# A screen of sheets that contain chlorine for a chosen ionisation energy

The task is to find, among 11 sheets that contain chlorine, a crystal with an ionisation energy of 8.4 eV within 0.1 eV. We calculate one candidate after another with r2SCAN+D3(BJ), using VASP 6.6.1.

From earlier calculations, I already know the band gap of every candidate:

| candidate | form | band gap (eV) |
|---|---|---|
| Bi2BrClO2 | 2 layers | 2.806 |
| Cd3Br4Cl2 | 2 layers | 3.856 |
| TiCl3 | single layer | 0.621 |
| Cd2I3Cl | single layer | 2.704 |
| CdCl2 | 3 layers | 4.358 |
| AgBiCl2O | single layer | 1.371 |
| BeCl2 | 3 layers | 6.524 |
| ZnCdBr2Cl2 | single layer | 4.225 |
| CuCl2 | 4 layers | 0.692 |
| InSb2S4Cl | single layer | 1.851 |
| BiClO | 2 layers | 3.086 |

Among sheets that contain chlorine, a larger band gap mostly goes with a higher ionisation energy, according to earlier results. This guides which candidate I pick next. The search opens with Bi2BrClO2, which gives 7.5 eV. This is below the target, so we pick a crystal with a larger band gap next: CdCl2, with a band gap of 4.358 eV. It gives 8.3 eV. The search stops here, after two runs, because this crystal meets the target closely enough.